Biaxial strain in the (100) plane as a control on the band gap of Ga3As2P (Pmm2)

We sought the biaxial strain in the (100) plane at which the band gap of Ga3As2P (Pmm2) reached 0.91 eV to within 0.03 eV, using PBEsol+D3(BJ) calculations in SIESTA. All structures had first been relaxed with PBEsol. Runs were possible only at 0, +1, +2 and +3 %.

We started at +1 %, which gave 0.70 eV. The value was below the target, and the direction was not yet known, so we tried +2 % next. This gave 0.49 eV.

A linear estimate from the last two runs put the target near 0.0 %, so we ran at 0 %, the closest setting available. It gave 0.89 eV. The value was within the tolerance, which ended the search.